Screening films with (001) faces for a target ionisation energy

The question is which of 12 films with (001) faces reaches an ionisation energy of 6.250 eV within 0.100 eV. Calculations with PBE in Quantum ESPRESSO address one candidate at a time. For each candidate, the mean nearest-neighbour distance is already available from earlier calculations. Values are listed below.

| candidate | crystal structure | film | mean nearest-neighbour distance (Å) |
|---|---|---|---|
| Sr2ZrHfO6(001) | P2_1/c | 11.7 Å | 2.1207 |
| ScN(001) | rock salt | 9.0 Å | 2.1890 |
| SiO2(001) | P4_12_12 | 10.7 Å | 1.6004 |
| AgCl(001) | rock salt | 8.4 Å | 2.7769 |
| Sc2AlN3(001) | I4/mmm | 13.1 Å | 2.0739 |
| PtSb2(001) | Pa-3 | 13.1 Å | 2.6637 |
| TaNO(001) | C2/m | 19.3 Å | 1.9505 |
| ZrTiO4(001) | P2/c | 7.7 Å | 1.9286 |
| Na4IrO4(001) | I4/m | 4.8 Å | 2.0901 |
| Sc2InN3(001) | Immm | 19.4 Å | 2.2004 |
| TiO2(001) | C2/m | 19.0 Å | 1.8626 |
| LuScO3(001) | – | 12 Å, O at the surface | 2.0992 |

For films with (001) faces, earlier results indicate that ionisation energies mostly fall as mean nearest-neighbour distances rise. Candidates are chosen accordingly.

The search begins with AgCl(001), which gives 5.596 eV. The value is too low. PtSb2(001), with a smaller mean nearest-neighbour distance of 2.6637 Å, comes next and gives 4.596 eV. For PtSb2(001) the result moved the wrong way. This shows that mean nearest-neighbour distance alone does not determine the outcome. The search continues. Since the result falls short of the target, the search turns to Sc2InN3(001), whose mean nearest-neighbour distance is smaller, at 2.2004 Å. Its result is 3.748 eV. Against the rule of thumb, Sc2InN3(001) lies further from the target. So mean nearest-neighbour distance does not decide alone. The search goes on. Since the result lies below the target, I pick TiO2(001), whose mean nearest-neighbour distance is smaller at 1.8626 Å. It gives 6.920 eV. Linear estimate: target at mean nearest-neighbour distance ≈ 1.9340 Å. The closest remaining candidate, ZrTiO4(001) at 1.9286 Å, gives 6.203 eV. With a target of 6.250 eV, this crystal meets the criterion, and no further crystals are needed.